The question is at which biaxial strain in the (11-20) plane the maximum zone-centre phonon frequency without LO shift of CdSe (wurtzite) reaches 225.8 cm⁻¹, within 0.6 cm⁻¹. Calculations with bond-order in LAMMPS 22 Jul 2025 answer it. Runs are available only at the following settings: -1.6, -0.8, 0, +0.8 and +1.6 %.

A first calculation at 0 % yields 227.8 cm⁻¹. The target is lower. With one run only, the way to go is unclear. The next run is at +0.8 %. It gives 225.6 cm⁻¹. This lies within the tolerance, and the search ends. By interpolation, the value of 225.8 cm⁻¹ lies at about +0.727 %.